For MgZnO2 (P-6m2), the question was at which biaxial strain in the (0001) plane its strain normal to the plane would equal 1.845 %, within 0.200 %. It was answered with LDA calculations run in GPAW 26.7.0. The calculations could be set up only at the following settings: -2, -1, +1 and +2 %.

At +1 %, the first result was -0.871 %. The value so far was too low. Since a crystal that is stretched in a plane usually gets thinner across it, the next run used -2 %, which gave 1.898 %. The result matched the target of 1.845 % within the tolerance, and no further runs were made. Exactly 1.845 % would have been reached at about -1.94 %, interpolating between the runs.